We search 16 crystals that contain niobium for a crystal with a density of 10.8 g/cm³, accepting deviations up to 0.3 g/cm³. Each candidate is calculated separately with RPBE in VASP.

The candidates are listed below together with their mean atomic mass, which is known beforehand.

```
candidate,mean atomic mass (u)
Zr2Nb2CN (P4mm),65.7
Hf2TiNbN4 (I-4m2),69.2
NbW7 (C2/m),172.5
TaNbN2 (Pc),75.5
NbN (rock salt),53.5
Cs2TaNbS6 (Fm-3m),73.2
HfNbN2 (P-6m2),74.9
NbO2 (P4_2/mnm),41.6
TaNb (Cmmm),136.9
NbMoN2 (P-6m2),54.2
TaNbC (P3m1),95.3
TaNbC2 (P-6),74.5
NbWC2 (P4/mmm),75.2
NbN (I4_1md),53.5
TiNbN (P3m1),51.6
NbBiN2Cl2 (Cmmm),66.8
```

In earlier results for crystals that contain niobium, those with a higher mean atomic mass have mostly shown a higher density too, and the selection of candidates relies on this.

As the first candidate we take TaNbN2. Its density comes out at 11.3 g/cm³.

The result is above the target, so we continue with Hf2TiNbN4, a candidate with a lower mean atomic mass (69.2 u), and obtain 10.2 g/cm³.

The result is below the target, so we continue with NbWC2, a candidate with a higher mean atomic mass (75.2 u), and obtain 11.3 g/cm³.

Since the result lies above the target, we turn to a crystal with a lower mean atomic mass, namely TaNbC2 at 74.5 u. It gives 9.8 g/cm³.

Since the result lies below the target, we turn to a crystal with a higher mean atomic mass, namely HfNbN2 at 74.9 u. It gives 10.8 g/cm³.

This crystal thus meets the target within the tolerance, which concludes the search after five runs.